In this example we search 8 crystals of space group C2/m for a band gap of 2.089 eV, allowing 0.090 eV, and we calculate the band gap of one candidate at a time with PW91 in GPAW. The geometries entering these calculations come from a prior relaxation with LDA.

To steer the search we use the mean atomic mass, which is already known for every candidate, as shown in the table below.

<table>
<tr><th>candidate</th><th>mean atomic mass (u)</th></tr>
<tr><td>Al5In2</td><td>52.1</td></tr>
<tr><td>YSc3In2N6</td><td>44.8</td></tr>
<tr><td>CoNi3Si8</td><td>38.3</td></tr>
<tr><td>ZnSnO3</td><td>46.4</td></tr>
<tr><td>MgZnO2</td><td>30.4</td></tr>
<tr><td>Si3GeO8</td><td>23.7</td></tr>
<tr><td>Sc3AlIn2N6</td><td>39.6</td></tr>
<tr><td>Al5Tl2</td><td>77.7</td></tr>
</table>

Within crystals of space group C2/m, earlier results show that a smaller band gap is mostly found together with a higher mean atomic mass, and we let this guide the choice.

1. The first candidate is YSc3In2N6, and the calculation gives a band gap of 0.692 eV.
2. Since the value is too low, the search turns to a lower mean atomic mass, choosing MgZnO2 (30.4 u). It gives 2.149 eV.

The result lies close enough to the target of 2.089 eV, and this crystal is therefore the one sought.